This search goes through 8 crystals that contain gallium to find one with a minimum direct gap of 1.05 eV, within 0.05 eV. The minimum direct gap is calculated for one candidate at a time, using revPBE+D3(BJ) in CP2K. We relaxed the structures with PBE first and then ran the calculations on them. For each candidate the mean atomic mass is already available:

| candidate | mean atomic mass (u) |
|---|---|
| AlGa5N6 (Cm) | 38.30 |
| GaInSn2O6 (R3) | 51.80 |
| Al2GaIn2P5 (R3m) | 50.82 |
| AlGa2InO6 (Cm) | 37.72 |
| GaInO3 (C2/m) | 46.51 |
| AlGaIn2P4 (Cm) | 56.28 |
| Ga5As2P3 (R3m) | 59.14 |
| AlGaIn3N5 (Cm) | 51.12 |

To choose among the candidates, we lean on earlier results for crystals that contain gallium. In those, a higher mean atomic mass mostly came with a smaller minimum direct gap.

The first candidate, AlGa5N6, gives 2.11 eV. That is too high. The next candidate, GaInSn2O6, has a higher mean atomic mass (51.80 u) and gives 1.52 eV. The result is above the target, so we move to a higher mean atomic mass and try AlGaIn2P4, at 56.28 u. It gives 1.03 eV. The result falls inside the tolerance, so this crystal is the one we were after.